# Searching among crystals that contain nitrogen for a chosen density

Among 12 crystals that contain nitrogen, the task is to identify a crystal whose density equals 6.207 g/cm³ within 0.200 g/cm³. Each candidate in turn is calculated with PBEsol in VASP 6.6.1. The known values of the mean atomic mass for the candidates are collected in the following table.

| candidate | mean atomic mass (u) |
|---|---|
| ScGaN2 (Imma) | 35.7 |
| Ca3TlN (Pm-3m) | 67.7 |
| Zr3N4 (Fd-3m) | 47.1 |
| HfTi2C2N (P-3m1) | 52.0 |
| HfW2SnN4O4 (Cm) | 65.4 |
| YSc2BN4 (I-4m2) | 30.7 |
| ScAlGa3InN6 (Cm) | 40.0 |
| TaMoN (I-4m2) | 97.0 |
| MgMnGe2N4 (Cm) | 35.1 |
| Al3GaB2N6 (P31m) | 21.4 |
| YSc3In2N6 (Pmmm) | 44.8 |
| Al2Ga4P3N3 (C222) | 39.0 |

Among crystals that contain nitrogen, earlier results show that those with a higher mean atomic mass mostly also have a higher density. This trend guided the choice of candidates.

The search begins with HfTi2C2N, for which the calculation gives 8.242 g/cm³. As this is above the target, the next candidate is MgMnGe2N4, whose mean atomic mass of 35.1 u is lower. Its calculation yields 4.458 g/cm³. A straight line through the last two results puts the target at a mean atomic mass of about 42.9 u. Of the remaining candidates, YSc3In2N6 comes nearest, with 44.8 u, and it gives 6.079 g/cm³. Since this lies within the tolerance, the crystal in question is the one sought, and the search stops after three runs.